# Searching crystals of space group Pmn2_1 for a target minimum direct gap

Which of 15 crystals of space group Pmn2_1 has a minimum direct gap of 0.662 eV, to within 0.080 eV? We calculate the minimum direct gap one candidate at a time with PBEsol in GPAW.

For each candidate the formation energy is already known from earlier calculations:

```
candidate  formation energy (eV/atom)
MgCdSn2O6                      -1.795
MgCdSe2                        -0.887
SnSiO4                         -2.115
GaInTeS                        -0.379
TiGeO4                         -2.425
HfSiO4                         -2.959
MgZnTe2                        -0.592
LiBiPCl                        -0.810
Cd2TeSe                        -0.463
MgHg2S3                        -0.618
MgZn2S3                        -1.017
MgCd2S3                        -0.901
CdAg2GeS4                      -0.355
SiPbO4                         -1.621
FeAsCl                         -0.356
```

In earlier results for crystals of space group Pmn2_1, a higher formation energy usually came with a smaller minimum direct gap. The search makes use of this.

First we calculate MgCd2S3 and obtain 1.479 eV.

This is too high, so we go to a crystal with a higher formation energy: FeAsCl, whose formation energy is -0.356 eV/atom. It gives 0.434 eV.

A straight line through the last two points reaches the target at a formation energy near -0.475 eV/atom. The best match left is Cd2TeSe, with a formation energy of -0.463 eV/atom, which gives 0.375 eV.

This goes against the rule of thumb, since Cd2TeSe moved away from the target. The formation energy is clearly not the only factor, and the search goes on. Since the value is too low, we move to LiBiPCl, which has a lower formation energy (-0.810 eV/atom). The result is 0.647 eV.

The search ends here, since this crystal is the one sought.